### Volume per atom of TaB2 (P6/mmm) as a function of strain along [11-20] under uniaxial stress

To find the strain along [11-20] under uniaxial stress that gives TaB2 (P6/mmm) a volume per atom of 9.06 Å³ (within 0.01 Å³), we ran a series of PBE calculations in GPAW 26.7.0. For this question, the choice is limited to -3.6, -2.4, -1.2 and 0 %, since those are the only settings at which runs are possible.

A first calculation at -2.4 % returns 9.11 Å³. At this point the result is too high. It is known that stretching a crystal usually gives it more volume. Following that, the next run uses -3.6 %, and the value there is 9.06 Å³. This falls inside the tolerance, so no further runs are needed. In total the search took two runs.